### A search over biaxial strain in the (0001) plane for the wanted volume per atom of Na3I2Cl (P-3m1)

Take Na3I2Cl (P-3m1). We change its biaxial strain in the (0001) plane until the volume per atom is 30.0 Å³, within 0.1 Å³. The calculations are SevenNet-0, done in SevenNet. Nothing between the listed points is computed. The available settings are -1.5, 0, +1.5 and +3 %.

The first run is at +3 %. It gives 31.5 Å³.

Right now we are too high. From physics, stretching a crystal usually gives it more volume. So the next run should use +1.5 %. That run gives 31.0 Å³.

Use the last two points for a linear estimate. That gives about -1.5 %. The available setting nearest to it is -1.5 %, with 30.0 Å³.

That result falls inside the tolerance. The search ends here, with three runs in total.